Target mean nearest-neighbour distance for HgZnTe2 (I-42d): search over the thickness of a film with (110) faces

This section finds the thickness of a film with (110) faces that gives HgZnTe2 (I-42d) a mean nearest-neighbour distance of 2.647 Å. The tolerance is 0.001 Å. PBEsol calculations in the unnamed code are used. Runs are possible only at 6.7, 8.9, 11.1 and 13.4 Å.

The first run, at 6.7 Å, gives 2.629 Å. The search started at an end of the range. That result is too low. The remaining settings all lie on one side. We run 11.1 Å next and obtain 2.644 Å. The direction was right, the step too short. We continue to 13.4 Å and get 2.647 Å. The target is met within the tolerance, and the search is complete.